# Choice of biaxial strain in the (001) plane for a required electronic permittivity in GaN (zinc blende)

This memo tracks a search on GaN (zinc blende). The biaxial strain in the (001) plane is varied until the electronic permittivity is 6.088 within 0.010. All runs use PBEsol in VASP. Results can be obtained only for 0, +1, +2 and +3 %.

The first run is at 0 %. It gives 5.951.

Too low on the first run, which used an end setting. The remaining settings all lie on one side. Next: +1 %. Result: 6.017.

By a straight line through the last two results, the target lies at about +2.1 %. Closest setting: +2 %. It gives 6.093.

This falls within the tolerance, and the search is done.